**Choosing the strain along [11-20] under uniaxial stress that gives Si5GeC6 (P3m1) a wanted mean nearest-neighbour distance**

The question here is at which strain along [11-20] under uniaxial stress the mean nearest-neighbour distance of Si5GeC6 (P3m1) reaches 1.8800 Å, within 0.0009 Å, and we answer it with LDA calculations in VASP. Keep in mind, though, that runs are possible at -3, -1.5, 0, +1.5 and +3 % and nowhere in between.

First we try +3 %. That gives 1.8875 Å. What we have so far is too high. Physics helps here: stretching a crystal usually moves its atoms apart. Following that, the next setting is 0 %, and it gives 1.8852 Å. Since the last step went the right way without reaching the target, -1.5 % is next, and it gives 1.8800 Å. So we have hit the target of 1.8800 Å within the tolerance, and it took three runs in total.